Runs with r2SCAN in the unnamed code search for the biaxial strain in the (001) plane that brings the density of Co3PtSi3Ge (Pm) to 8.58 g/cm³, within 0.02 g/cm³. At -1.2, 0, +1.2 and +2.4 % a run is possible, and at no other setting.

Starting at 0 % yields 8.65 g/cm³. So far the result is too high, and stretching a crystal usually lowers its density. That points to +1.2 %, which gives 8.53 g/cm³. With 0 % and +1.2 % adjacent and the target of 8.58 g/cm³ between their results, the search can go no further. Each misses the tolerance. The closer one is +1.2 %, giving 8.53 g/cm³. A line through both results meets the target at about +0.7 %.